### Isotropic strain required for a given pressure of ScAl3 (Cu3Au type)

Calculations with LDA in the unnamed plane-wave code are used to find the isotropic strain that brings the pressure of ScAl3 (Cu3Au type) to 5.9 GPa within 0.4 GPa. Calculations are available only at the following settings: -3, -2.4, -1.8, -1.2 and -0.6 %.

A first calculation at -0.6 % yields 1.8 GPa. With the result too low, the next setting is chosen on the side indicated by physics: compressing the lattice raises the pressure. The run at -1.2 % returns 3.8 GPa. A linear estimate from the last two runs places the target near -1.83 %. The run is therefore made at -1.8 %, the closest available setting, and gives 5.9 GPa. The result agrees with the target of 5.9 GPa within the tolerance, so no further runs are needed.